At which biaxial strain in the (111) plane does the maximum atomic spin moment of TaCo2 (cubic Laves) reach 0.181 μB, within 0.004 μB? This is answered with LDA calculations in SIESTA. These values rest on structures relaxed earlier with PBEsol. Possible runs are restricted to the settings -1, -0.5, 0, +0.5 and +1 %.

At 0 % the result is 0.195 μB.

The result lies above the target. To find the direction, a second point is calculated at +0.5 %. It gives 0.224 μB.

Since the last step went the wrong way, we try -1 % instead and obtain 0.166 μB.

A linear estimate through the two latest runs points to about -0.61 %. Taking the nearest setting, -0.5 %, we obtain 0.184 μB.

That is close enough to the target 0.181 μB, and the search ends after four runs.